Which of 10 crystals of space group P-42m that contain nitrogen has a band gap of 3.46 eV, within 0.08 eV? We calculated the band gap with HSE06 in VASP 6.6.1, one candidate at a time. All structures used here were relaxed beforehand with PBEsol. The following table gives the known mean atomic mass of each candidate.

```
candidate	mean atomic mass (u)
YGa2InN4	49.9
ScAl2BN4	20.7
ScAl2GaN4	28.1
YAl2GaN4	33.6
Sc6AlInN8	32.7
ScAlGa2N4	33.4
Y2ScAlN4	38.2
Y6AlInN8	49.2
ScGa2InN4	44.4
Al2GaInN4	36.8
```

Earlier results establish a tendency within crystals of space group P-42m that contain nitrogen: those with a higher mean atomic mass mostly have a smaller band gap. The candidates were chosen with this in mind.

The first candidate, ScGa2InN4, gives a band gap of 2.97 eV. To raise the result, we selected a crystal with a lower mean atomic mass: Y2ScAlN4, at 38.2 u. Its calculation yields 1.99 eV. The outcome for Y2ScAlN4 does not follow the rule of thumb, suggesting that the mean atomic mass accounts for only part of the variation. With the value below the target, the search moved to ScAl2GaN4, a crystal with a lower mean atomic mass (28.1 u), which gives 4.36 eV. Fitting a straight line to the last two points, the target corresponds to a mean atomic mass near 31.9 u. Sc6AlInN8, at 32.7 u, is the nearest candidate left and yields 3.46 eV. This agrees with the target of 3.46 eV within the tolerance, so this crystal is the one sought, identified after four runs.